Among 12 films that contain phosphorus, we look for one with an ionisation energy of 5.32 eV, within 0.06 eV, calculating each candidate separately with r2SCAN in VASP. Before these calculations, all structures were relaxed with PBE. Below, the band gap of each candidate is given as found in earlier calculations.

\begin{tabular}{lrrr}
\hline
candidate & crystal structure & film & band gap (eV) \\
\hline
Ga2In3P5(100) & I-4m2 & 4.1 Å & 1.661 \\
Al5As2P3(11-20) & R3m & 7.9 Å & 1.597 \\
Ga2AsP(11-20) & R3m & 8.0 Å & 1.153 \\
SrCuP(11-20) & P6\_3/mmc & 4.1 Å & 1.114 \\
Al6SbAs4P(010) & Cm & 18.4 Å & 1.125 \\
Al3GaAs3P(11-20) & R3m & 10.0 Å & 1.166 \\
BaFe2P2O8(100) & P-1 & 8.1 Å & 0.688 \\
AlInSbP(11-20) & P3m1 & 6.5 Å & 1.034 \\
AlGaInP3(010) & Imm2 & 4.0 Å & 1.995 \\
BP(10-10) & wurtzite & 13.9 Å & 0.689 \\
AlInAsP(11-20) & R3m & 10.3 Å & 1.196 \\
In5As2P3(11-20) & R3m & 4.3 Å & 2.015 \\
\hline
\end{tabular}

For films that contain phosphorus, earlier results suggest that the band gap and the ionisation energy tend to rise together. Candidates with a larger band gap are therefore expected to have a higher ionisation energy.

1. The search begins with BP(10-10). Its ionisation energy is 5.11 eV.
2. The value falls short of the target, so the next choice is AlInSbP(11-20), whose band gap is larger at 1.034 eV. Its result is 5.35 eV.

This crystal meets the target within the tolerance, which ends the search after two runs.